Calculations with PBEsol, run in GPAW, are used to find the pressure that brings the minimum direct gap of Al2GaInSb4 (Pmm2) to 0.60 eV, allowing 0.02 eV either way. The choice is limited, as the calculations can be carried out only at 0, 1, 2, 3 and 4 GPa.

The opening run is made at 0 GPa and returns 0.55 eV. The search began at an extreme setting, and the result came out too low. That leaves settings on one side only. Trying 2 GPa next gives 0.74 eV. The runs at 0 GPa and 2 GPa fall either side of the target, so 1 GPa, lying between them, comes next. The result is 0.66 eV. The target of 0.60 eV falls in the gap between two neighbouring settings, 0 GPa and 1 GPa, and neither result is within the tolerance. The search therefore stops with 0 GPa as the closest, at 0.55 eV. Drawing a straight line between the two results suggests the target would be met at about 0.5 GPa.